Setting the minimum optical phonon frequency of CdZnS2 (P3m1) by biaxial strain in the (11-20) plane

This search uses Stillinger-Weber in LAMMPS to find out at which biaxial strain in the (11-20) plane the minimum optical phonon frequency of CdZnS2 (P3m1) comes to 111.30 cm⁻¹, within 1.00 cm⁻¹. The available settings are limited to -3, -2, -1 and 0 %.

We start at -1 %, which gives 103.72 cm⁻¹. The value is too low so far. One run is not enough to tell which direction helps, so we try 0 % next, which gives 98.32 cm⁻¹. Using a straight line through the two latest runs, the estimate is about -2.4 %. The nearest setting available is -2 %. Result: 108.67 cm⁻¹. Right direction, but still short of the target. The next run is further along, at -3 %, and gives 113.68 cm⁻¹. No setting hits the target. -3 % and -2 % are neighbouring settings whose results bracket 111.30 cm⁻¹, but neither is within tolerance. The closer one is -3 %, at 113.68 cm⁻¹, and a straight line between the two results crosses 111.30 cm⁻¹ at about -2.5 %.